Using LDA in GPAW, we search for the share of Cd replaced by Hg that gives CdTe (zinc blende) a density of 6.7 g/cm³, within 0.1 g/cm³. Only the settings 0, 25, 50, 75 and 100 % were available for the calculations.

The search begins at 0 %, with a result of 6.1 g/cm³. With the first run at an extreme setting and its value too low, every remaining setting lies on one side of it. Of these, we take 50 % next, and it gives 7.2 g/cm³. Drawing a straight line through the last two results, we expect the target at about 27 %. The nearest setting we can use is 25 %. It gives 6.6 g/cm³. The result is within the tolerance, so the search is complete after three runs in total.

The table below lists all the runs described above, in the order in which they were made.

```
share replaced (%)  density (g/cm³)
0                               6.1
50                              7.2
25                              6.6
```